In this exercise, we look for the share of Ag replaced by Cu at which AgBr (rock salt) has a lattice parameter a of 5.3853 Å, to within 0.0200 Å. The calculations use PBEsol in VASP. Keep in mind that runs exist for 0, 25, 50, 75 and 100 % only.

Our first run is at 50 %. The result is 5.4998 Å.

That is too high. One run does not show which way to go, so the second run is at 75 %. It gives 5.3930 Å.

That meets the target of 5.3853 Å within the tolerance, and the search ends.